**Selecting by density from a set of crystals of space group Cm that contain silicon**

The task is to find, among 13 crystals of space group Cm that contain silicon, one whose density is 11.7 g/cm³ to within 0.2 g/cm³. Each candidate is calculated in turn with PET-MAD-S 1.6 in UPET. To guide the search, we use the mean atomic mass of each candidate, which is already available:

\begin{tabular}{lr}
\hline
candidate & mean atomic mass (u) \\
\hline
Sr3CdSiGe4 & 77.1 \\
Si5Ge3PbC3 & 50.1 \\
VWSi3Ge & 65.3 \\
Si5GePb2 & 78.4 \\
ZrSi3Ge4 & 58.2 \\
HfW3Si6Ge2 & 87.0 \\
Si4Ge3Sn3 & 68.6 \\
Zr2HfTiSi8 & 52.8 \\
Si5Ge3Sn4 & 69.4 \\
Sc2SiGeO7 & 27.5 \\
Hf3W4Si5 & 117.6 \\
Zr4SiGe7 & 75.1 \\
Si7Pb9 & 128.8 \\
\hline
\end{tabular}

For crystals of space group Cm that contain silicon, earlier results suggest that the density tends to be higher when the mean atomic mass is higher. We let this guide the search. The first candidate is VWSi3Ge, and its density comes out as 8.1 g/cm³. Since the value is too low, we look for a higher mean atomic mass. Hf3W4Si5, at 117.6 u, gives 11.8 g/cm³. We have found the crystal we were looking for, which ends the search.